At which share of Te replaced by P does the formation energy of AuTe2I (Pmma) reach 0.01 eV/atom, within 0.01 eV/atom? Calculations with PBEsol in VASP answer this. Runs can be performed at 0, 25, 50, 75 and 100 % and at no other setting.

Starting at 0 % gives -0.18 eV/atom. The first run sat at one end of the settings and fell short of the target. Only one side is left to search, so 50 % comes next, with -0.05 eV/atom. The last two runs, joined by a straight line, reach the target at about 73 %. The run at 75 %, the nearest setting, yields 0.01 eV/atom. The result is within the tolerance, so the search stops here, after three runs.